**Screening crystals of space group Pm-3 for a target minimum optical phonon frequency**

The task is to find, among 13 crystals of space group Pm-3, one with a minimum optical phonon frequency of 62.32 cm⁻¹, within 4.00 cm⁻¹. Candidates are calculated one after another with SevenNet-l3i5 in SevenNet.

Earlier calculations provide the mean nearest-neighbour distance of all candidates, listed here.

\begin{tabular}{lr}
\hline
candidate & mean nearest-neighbour distance (Å) \\
\hline
AlW6Si & 2.554 \\
V6NiSi & 2.393 \\
V6NiSn & 2.357 \\
AlInMo6 & 2.533 \\
V6NiGe & 2.407 \\
V6AlIn & 2.407 \\
Ta6AuPd & 2.684 \\
Ta6CuAu & 2.655 \\
FeNiW6 & 2.539 \\
V6AlAs & 2.459 \\
V6FePt & 2.400 \\
Ta6AlSi & 2.654 \\
Cr6FeNi & 2.287 \\
\hline
\end{tabular}

Earlier results for crystals of space group Pm-3 show that those with a larger mean nearest-neighbour distance mostly have a lower minimum optical phonon frequency, and we use this to guide the choice. V6AlAs is the first candidate. Its result is 140.01 cm⁻¹. The value is too high. Ta6AuPd, whose mean nearest-neighbour distance is larger at 2.684 Å, comes next and gives 31.17 cm⁻¹. A linear estimate from the last two results places the target near a mean nearest-neighbour distance of 2.620 Å. The nearest remaining candidate is Ta6AlSi (2.654 Å), which yields 78.84 cm⁻¹. From a straight line through the two most recent results, the target corresponds to a mean nearest-neighbour distance of about 2.664 Å. The closest remaining crystal is Ta6CuAu (2.655 Å), with a result of 63.04 cm⁻¹. This crystal meets the target within the tolerance, and no further candidates need to be checked.